Using r2SCAN in GPAW 26.7.0, we calculate the formation energy of one candidate after another from 10 crystals of space group P312 that contain oxygen until one comes within 0.0500 eV/atom of −2.5914 eV/atom.

As a guide, the table below shows the mean atomic mass of each candidate, known beforehand.

```
candidate	mean atomic mass (u)
CdMoSiO6	37
Zr6CO	72
Si3GeO8	24
PbSbAsO6	56
CdMoSnO6	47
HfCdMoO6	54
CaTiMoO6	31
SrGeTeO6	43
HfGeO4	53
SiGeO4	27
```

For crystals of space group P312 that contain oxygen, previous results indicate that the formation energy is mostly higher where the mean atomic mass is higher. The search makes use of this when choosing the next crystal.

1. Starting with HfCdMoO6, we obtain a formation energy of −2.4200 eV/atom.
2. That is too high, so the next candidate is a crystal with a lower mean atomic mass: CdMoSnO6, whose mean atomic mass is 47 u. It gives −1.7516 eV/atom.
3. With CdMoSnO6 the value moved in the wrong direction, which shows that mean atomic mass does not decide everything. The search continues. As the result lies above the target, the next choice is Si3GeO8, with a lower mean atomic mass of 24 u. It gives −2.5991 eV/atom.

This crystal meets the requirement, and the search is complete.